### Locating a crystal with a given minimum direct gap among crystals of space group P3m1

Which of 10 crystals of space group P3m1 has a minimum direct gap of 2.9 eV, within 0.1 eV? This is found by calculations with vdW-DF3-opt1 in Quantum ESPRESSO, one candidate at a time.

The formation energy of each candidate is known from earlier calculations. The values are listed below.

```
candidate,formation energy (eV/atom)
ZrCdN2,-0.92
SbTeI,-0.40
AsTeI,-0.29
MgZrN2,-1.53
ZrZnN2,-1.12
AlB2SbP2,-0.02
SrMg2AsP,-1.03
AgGaS2,-0.48
PTeI,-0.13
BiTeI,-0.51
```

Earlier results are available for crystals of space group P3m1. They show that those with a higher formation energy mostly have a smaller minimum direct gap, and the candidates are chosen accordingly.

First, AsTeI is calculated. The result is 1.0 eV.

The value is too low. The next candidate, MgZrN2, has a lower formation energy (-1.53 eV/atom). For it, 2.9 eV is obtained.

With MgZrN2, the target is reached: 2.9 eV. The search is complete after two runs.